We determine, with HSE06@PBE calculations in GPAW 26.7.0, the biaxial strain in the (001) plane that brings the band gap of CdTe (zinc blende) to 1.43 eV within 0.01 eV. Before these calculations, all structures had been relaxed with PBEsol. The available settings are limited to 0, +0.5, +1 and +1.5 %.

A first calculation at +0.5 % gives 1.39 eV.

The value is below the target. Since a single run gives no direction, a second run follows at 0 %, with 1.43 eV.

The target value 1.43 eV is reached within the tolerance, which ends the search.